Problem: from 9 crystals that contain titanium, find a crystal with an effective electron mass of 0.4 mₑ (tolerance 0.1 mₑ). The effective electron mass is computed with PBE in GPAW 26.7.0 with local orbitals for one candidate at a time.

The band gap of each candidate is known from earlier calculations and is listed below.

```
candidate  structure  band gap (eV)
TiSiO4          R-3m           3.11
TiSiCO6           P2           3.51
TiWO5         Pmn2_1           0.81
TiSn3S8         R-3m           0.51
TiSiSn2O8       Immm           1.57
TiSiO4         F-43m           3.86
MgTi2GeO6         R3           1.68
HfTiS4            Pc           0.35
TiSnPb2O6       Amm2           1.97
```

The choice is guided by a trend seen in earlier results for crystals that contain titanium: where the band gap is larger, the effective electron mass is mostly larger. The calculation for TiSiO4 (R-3m), the first candidate, gives an effective electron mass of 1.2 mₑ. The result is above the target. The next candidate should have a smaller band gap, and TiSnPb2O6 (band gap 1.97 eV) gives 0.4 mₑ. Its result lies within the tolerance, so this is the crystal that was looked for.